**Adjusting the share of Na replaced by Li to set the lattice parameter a of NaYS2 (R-3m)**

The target is a lattice parameter a of 3.930 Å for NaYS2 (R-3m), with a tolerance of 0.003 Å. We vary the share of Na replaced by Li and calculate each setting with PBEsol in GPAW. Keep in mind that calculations can be run only at 0, 33.3, 66.7 and 100 %, so the answer has to be one of these settings.

We start at 33.3 % and obtain 3.914 Å.

Since the result is too low and the direction is not yet known, a second run follows at 66.7 %, giving 3.891 Å.

Following a straight line through the last two runs leads to roughly 10 %. The closest available setting, 0 %, yields 3.932 Å.

With this result inside the tolerance, the search is complete. It took three runs in total.